### Crystals of three elements: search by effective hole mass

Target: effective hole mass = 0.297 mₑ ± 0.040 mₑ. Candidates: 13 crystals of three elements. Method: LDA in VASP, one candidate per run. Values of minimum direct gap for the candidates, from earlier calculations:

<table>
<tr><th>candidate</th><th>structure</th><th>minimum direct gap (eV)</th></tr>
<tr><td>SiSe2O6</td><td>P2_1/c</td><td>4.241</td></tr>
<tr><td>HfSiC2</td><td>P3m1</td><td>1.246</td></tr>
<tr><td>Tl2IBr</td><td>P4/mmm</td><td>1.093</td></tr>
<tr><td>Ga4AsP3</td><td>Amm2</td><td>1.265</td></tr>
<tr><td>AlInP2</td><td>P3m1</td><td>1.570</td></tr>
<tr><td>Zn5TeSe4</td><td>R3m</td><td>0.425</td></tr>
<tr><td>Si4GeC5</td><td>R3m</td><td>2.648</td></tr>
<tr><td>LuTaO4</td><td>P-4m2</td><td>2.807</td></tr>
<tr><td>LiBeAs</td><td>P4/nmm</td><td>1.302</td></tr>
<tr><td>Ga2AsP</td><td>Pm</td><td>1.073</td></tr>
<tr><td>LiCdCl3</td><td>cubic perovskite</td><td>2.738</td></tr>
<tr><td>Al5InN6</td><td>P4/mmm</td><td>3.571</td></tr>
<tr><td>Al5InN6</td><td>R3</td><td>3.106</td></tr>
</table>

Earlier results for crystals of three elements show that those with a larger minimum direct gap mostly have a larger effective hole mass. This guides the choice of the next candidate. SiSe2O6 is calculated first. Its effective hole mass is 2.708 mₑ. Too high. Next: Zn5TeSe4, with a smaller minimum direct gap (0.425 eV). Result: 0.237 mₑ. Too low. Next: Ga2AsP, with a larger minimum direct gap (1.073 eV). Result: 0.149 mₑ. For Ga2AsP the value departs from the target against the expected trend. Factors other than the minimum direct gap evidently contribute, and the search proceeds. Since the value lies below the target, LiBeAs is chosen for its larger minimum direct gap of 1.302 eV. It yields 0.286 mₑ. This crystal is the one sought, and the search ends after four runs.